Search over 8 crystals of space group R-3m that contain copper for a mean nearest-neighbour distance of 2.482 Å, to within 0.020 Å. Calculations: LDA in CP2K, one crystal at a time.

Known mean atomic mass for all candidates:

| candidate | mean atomic mass (u) |
|---|---|
| Cu | 63.5 |
| YCuO2 | 46.1 |
| CuBiS2 | 84.2 |
| InCuO2 | 52.6 |
| GaCuO2 | 41.3 |
| CuO2 | 31.8 |
| AlCuO2 | 30.6 |
| GaInCu2O4 | 47.0 |

For crystals of space group R-3m that contain copper, a higher mean atomic mass has mostly gone with a larger mean nearest-neighbour distance in earlier results. This guides the choice here.

Started with GaCuO2. Its mean nearest-neighbour distance comes out at 1.873 Å. The value is too low, so the next pick has a higher mean atomic mass. CuBiS2, with 84.2 u, gives 2.593 Å. Going to a lower mean atomic mass because the value is too high: Cu, mean atomic mass 63.5 u, result 2.496 Å. This crystal meets the target of 2.482 Å. Search ended after three runs.